We run Quantum ESPRESSO with PBEsol at several values of the biaxial strain in the (0001) plane until the in-plane stress of HfCd2 (P6_3/mmc) lies within 0.4 GPa of −4.2 GPa. We restrict the calculations to the settings -2, -1, +1 and +2 %, since the setup admits no others.

We begin with a run at +1 %. It gives 1.9 GPa. The current value is too high. Since more stretching needs more tensile stress, the search moves to −1 %, which gives −2.1 GPa. Drawing a straight line through the last two results, we expect the target at about −2.0 %. The run at −2 %, the nearest setting, yields −4.4 GPa. The value falls within the tolerance. We stop the search.